Selecting one of the crystals of space group Pmm2 by its minimum direct gap

This memo covers a search through 10 crystals of space group Pmm2 for a minimum direct gap of 2.18 eV, with a tolerance of 0.10 eV. I run HSE06 calculations in VASP on one candidate at a time. The crystal structures were relaxed beforehand with PBEsol. The table below gives the known mean atomic mass of each candidate.

| candidate | mean atomic mass (u) |
|---|---|
| SrZrTiPbO6 | 53.0 |
| BaCaTi2O6 | 36.9 |
| Ba3ZrTi2O9 | 49.5 |
| BaTi2PbO6 | 53.6 |
| Ta2O5 | 63.1 |
| CaMgAsI | 66.6 |
| ZrHf3O8 | 62.9 |
| Sr2ZrPbO6 | 57.0 |
| Al4Bi2SbP | 84.8 |
| Al2GaInSb4 | 90.7 |

Earlier results for crystals of space group Pmm2 show that those with a higher mean atomic mass mostly have a smaller minimum direct gap. This relation guides the choice among the candidates.

First run: BaTi2PbO6, giving 3.49 eV.

Since the result is above the target, I picked a crystal with a higher mean atomic mass: CaMgAsI, at 66.6 u. It gives 2.14 eV.

This crystal meets the criterion, so I stopped after two runs.